Among 8 crystals that contain zirconium, one with a volume per atom within 0.400 Å³ of 22.216 Å³ is sought. Calculations with PET-MAD-S 1.6 in UPET 0.3.1 are run for one candidate at a time. The following table lists the known mean atomic mass of each candidate.

| candidate | structure | mean atomic mass (u) |
|---|---|---|
| Zr6ZnNi | Pm-3 | 83.93 |
| ZrMo2N3 | P6_3/mmc | 54.19 |
| MgZr | WC type | 57.76 |
| Zr4Si3Ge5 | Cm | 67.69 |
| ZrNiGe | Pnma | 74.18 |
| BaSrZr2O6 | Imm2 | 50.34 |
| Sc4Zr2VTe2 | Amm2 | 74.27 |
| Zr3HfNbC3N2 | Imm2 | 60.91 |

Earlier results for crystals that contain zirconium show that those with a higher mean atomic mass mostly have a larger volume per atom. This guides the choice of candidates. Starting with BaSrZr2O6, the calculation gives 14.377 Å³. That is too low, so a crystal with a higher mean atomic mass comes next: Zr4Si3Ge5, with 67.69 u. It gives 17.786 Å³. Since the value is below the target, a candidate with a higher mean atomic mass is chosen: Sc4Zr2VTe2, at 74.27 u. Its result is 22.409 Å³. Here the search is complete. This is the crystal that matches 22.216 Å³.